In this part I wanted to find out at which share of Ga replaced by Al the formation energy of Ga2PbO4 (Ama2) reaches −1.65 eV/atom, within 0.04 eV/atom. To answer this I ran calculations with SevenNet-l3i5 in SevenNet. I could only run the calculations at 0, 25, 50, 75 and 100 %.

For a starting point I chose 50 %. This gave −2.08 eV/atom. The value was below the target, but with only one run I did not know in which direction to change the setting. I therefore tried 25 % next and got −1.88 eV/atom. I had moved in the right direction but was still short of the target, so my next run was at 0 %, further along. The result was −1.67 eV/atom. The result is within the tolerance, which ended the search after three runs.